BaTaO3 (cubic perovskite): reaching a set density by adjusting biaxial strain in the (111) plane

My target is a density of 8.412 g/cm³ for BaTaO3 (cubic perovskite), with a tolerance of 0.020 g/cm³. I vary the biaxial strain in the (111) plane and calculate each setting with PBE in VASP 6.6.1. My runs are restricted to -1.5, 0, +1.5 and +3 %.

I started at 0 %, which gives 8.697 g/cm³. The value so far was too high. Since stretching a crystal usually lowers its density, I moved to +1.5 %, on the side this points to, and obtained 8.563 g/cm³.

On a linear estimate through the last two runs, the target lies at about +3.2 %. I used +3 %, the nearest available, and obtained 8.423 g/cm³. This meets the target within the tolerance, so I concluded the search after three runs.